The band gap of CdSe (zinc blende) and the share of Se replaced by S needed to reach a given value

We now ask at which share of Se replaced by S the band gap of CdSe (zinc blende) reaches 0.605 eV, to within 0.020 eV, and we answer this with calculations using PBEsol in GPAW. The only settings at which we can run the calculation are 0, 25, 50, 75 and 100 %.

The first run, at 50 %, gives 0.670 eV.

Since the result is too high and one point does not reveal the direction, we try 75 % next and obtain 0.822 eV.

That step moved away from the target, so the next run is at 25 %, on the other side, and it yields 0.568 eV.

The neighbouring settings 25 % and 50 % give results on either side of the target of 0.605 eV, yet neither falls within the tolerance. The closer of the two is 25 %, with 0.568 eV, and a straight line between the two results would reach the target at about 34 %.

The following table brings together the runs from the preceding discussion, arranged in the order in which they were done.

| share replaced (%) | band gap (eV) |
|---|---|
| 50 | 0.670 |
| 75 | 0.822 |
| 25 | 0.568 |